Calculations with vdW-DF-C09 in SIESTA determine at which share of Sb replaced by As the lattice parameter a of AlGaIn2Sb4 (R3m) reaches 7.3790 Å within 0.0300 Å. Runs exist for 0, 25, 62.5, 75 and 100 % and for no other setting.

We start at 0 %, which gives 7.8003 Å.

The first run, at the limit of the available settings, gave too high a value. Only the settings on one side are left, and 62.5 % is tried next: 7.4650 Å.

A straight line through the last two runs reaches the target at about 79 %. The nearest available setting, 75 %, gives 7.3997 Å.

The result matches the target of 7.3790 Å within tolerance, and no further runs are needed.